Aim: find which of 11 crystals that contain tantalum reaches a formation energy of -0.2355 eV/atom, give or take 0.0200 eV/atom. Method PET-OMAD-S, program UPET, one crystal at a time.

Table of volume per atom for the candidates, taken from earlier calculations:

```
candidate,structure,volume per atom (Å³)
TaAl,P4/mmm,16.31
TaNb3Sb4,Pmm2,20.75
Ta2NbV2C5,Imm2,10.15
Ta5NbRu6,C2/m,15.49
CaMg14Ta,P-6m2,22.45
TaWSiC,R3m,13.21
ZrTaSi4,F222,15.18
Ta2V3MoC6,P3m1,9.74
Ta3C2,R3m,12.59
TaRu2,cubic Laves,15.07
TiTaCN,P4/mmm,10.21
```

I go by a trend from earlier results for crystals that contain tantalum: the ones with a larger volume per atom mostly also have a higher formation energy.

The first crystal I calculate is ZrTaSi4, with a formation energy of -0.6098 eV/atom. That is below the target. I move to a larger volume per atom and take TaNb3Sb4 (20.75 Å³), which gives -0.1850 eV/atom. That is above the target. I move to a smaller volume per atom and take TaAl (16.31 Å³), which gives -0.2281 eV/atom. This crystal meets the target of -0.2355 eV/atom, and the search is over.